Strain along [001] under uniaxial stress as a handle on the volume per atom of RhRu2 (C2/c)

Which strain along [001] under uniaxial stress gives RhRu2 (C2/c) a volume per atom of 13.773 Å³, within 0.010 Å³? Calculations with PET-OMat-S in UPET 0.3.1 will tell us. Our options for the calculation are -2.4, -1.2, 0, +1.2 and +2.4 %. Any answer has to be one of these.

The first run, at 0 %, gives 13.844 Å³. Here is the reasoning. The value is too high, and stretching a crystal usually gives it more volume. Following that, we pick -2.4 % and get 13.705 Å³. Put a straight line through the last two results and it crosses the target around -1.2 %. The closest setting on offer is -1.2 %, which gives 13.774 Å³. And that does it. At -1.2 % the value is 13.774 Å³, close enough to 13.773 Å³, and it took three runs.